Among 12 crystals that contain antimony, we seek one whose minimum direct gap is 1.1 eV, to within 0.1 eV. Runs in GPAW with r2SCAN give the minimum direct gap candidate by candidate.

Earlier calculations give the formation energy of each candidate:

```
candidate	structure	formation energy (eV/atom)
NaSb	P2_1/c	-0.4525
AlGaIn2Sb4	P-4m2	-0.2420
Al4Sb2AsP	Pm	-0.4185
RbSn2Sb3O12	R-3	-1.5346
BaSb	P-6m2	-1.1909
Ca6Sb3Br2Cl	P31m	-1.6597
MgSb2O6	P4_2/mnm	-1.9892
AlSb	wurtzite	-0.2718
Al3Sb2As	Imm2	-0.3771
AgSbSeS	R3m	-0.1211
Al2In3Sb5	Imm2	-0.2569
NaMgSb	P4/nmm	-0.6593
```

In crystals that contain antimony, a higher formation energy usually comes with a smaller minimum direct gap, according to earlier results. The search relies on this.

For MgSb2O6, the first candidate, the calculation gives 2.2 eV. The value is too high. Next comes NaMgSb, with a higher formation energy of -0.6593 eV/atom, and it gives 1.6 eV. The result exceeds the target. We move to a higher formation energy and pick AgSbSeS (-0.1211 eV/atom), which gives 1.1 eV. The result matches the target of 1.1 eV within the tolerance. This is the crystal the search looks for.